For Re2WMoO12 (P4mm), the biaxial strain in the (001) plane is sought that gives a density of 6.074 g/cm³, with a tolerance of 0.010 g/cm³. All runs use CHGNet 0.3.0 in the chgnet package. No setting other than -0.8, 0, +0.8 and +1.6 % can be used in the runs.

Starting at 0 %, the calculation yields 6.247 g/cm³.

At this stage the result is too high, and stretching a crystal usually lowers its density. Setting +1.6 % is therefore run next. It gives 6.076 g/cm³.

The value is within the tolerance, which ends the search after two runs.